The runs below seek the biaxial strain in the (11-20) plane at which HgSe (P3_221) has a density of 8.61 g/cm³, within 0.03 g/cm³. All of them were carried out with r2SCAN+D3(BJ) in VASP. The settings available for runs are -1.5, 0, +1.5 and +3 %, and each run uses exactly one of them.

A first calculation at -1.5 % returns 8.95 g/cm³.

The result up to here was too high. Given that stretching a crystal usually lowers its density, the appropriate next setting was 0 %, and it gave 8.78 g/cm³.

From a straight line through the previous two points, the target should lie at about +1.5 %. The run at +1.5 %, the closest setting available, returns 8.60 g/cm³.

This is within the tolerance of the target, so the search ended here after three runs.